Finding the biaxial strain in the (10-10) plane that gives SiC (R3m) a set mean nearest-neighbour distance

For SiC (R3m), the biaxial strain in the (10-10) plane that gives a mean nearest-neighbour distance of 1.8894 Å, within 0.0006 Å, is sought with MEAM calculations in LAMMPS. Available settings for runs: -0.8, 0, +0.8 and +1.6 %, and none in between.

A first calculation at 0 % yields 1.8859 Å.
The value so far is too low. Since stretching a crystal usually moves its atoms apart, the next run uses +0.8 %, which gives 1.8881 Å.
The last two runs, joined by a straight line, point to about +1.27 %. +1.6 % is the closest available and gives 1.8895 Å.
That meets the target of 1.8894 Å within tolerance. The search stops here, after three runs.